Calculations with MACE-MPA-0 in MACE 0.3.16 determine the biaxial strain in its plane at which the film height of Sb2SeS2 (single layer) comes to 5.561 Å, within 0.020 Å. Settings other than -1.5, 0, +1.5 and +3 % are not available.

At 0 %, the first result is 5.414 Å. The value is too low. With only one run, the direction is unknown, so +1.5 % is tried next and gives 5.265 Å.

By a straight line through the last two results, the target lies at about -1.5 %. Run at the nearest setting, -1.5 %: 5.564 Å. This meets the target within the tolerance, and no further runs are needed.

The table lists every run above in the order in which it was made.

```
strain (%)  height (Å)
0                5.414
1.5              5.265
-1.5             5.564
```